For CrB (Cmcm), the thickness of a film with (001) faces giving a mean nearest-neighbour distance of 1.9445 Å within 0.0010 Å is located with PET-OMat-S calculations in UPET. Calculations are available only at 5.8, 8.7, 11.6 and 14.5 Å.

The first run, at 5.8 Å, gives 1.9325 Å. The first run used an extreme setting and gave a value below the target, so only settings on one side remain. The next is 8.7 Å, which gives 1.9450 Å. The result matches the target of 1.9445 Å within tolerance, and no further runs are needed.